This record asks which of 9 crystals that contain sulfur has a band gap of 2.4 eV, to within 0.1 eV. The band gap is calculated for one candidate at a time with G0W0@LDA in ABINIT. The calculations use structures previously relaxed with a different method, PBE.

The mean atomic mass of each candidate is already known and is listed below.

| candidate | mean atomic mass (u) |
|---|---|
| Al2CS (P3m1) | 25 |
| Sn2TeS (Pm) | 99 |
| Na2S (P6_3/mmc) | 26 |
| ZnCdSeS (P3m1) | 72 |
| BaS (NiAs type) | 85 |
| BeS (zinc blende) | 21 |
| MgS2 (R-3m) | 29 |
| Ga2CS (P3m1) | 46 |
| NaLiS (half-Heusler) | 21 |

Among crystals that contain sulfur, a higher mean atomic mass has mostly gone with a smaller band gap in earlier results. The search used this as a guide.

The first candidate is MgS2, with a band gap of 2.2 eV. With the result too low, the next choice is Al2CS, which has a lower mean atomic mass (25 u). The calculation gives 2.4 eV. The search ends with this crystal, whose result is within the tolerance.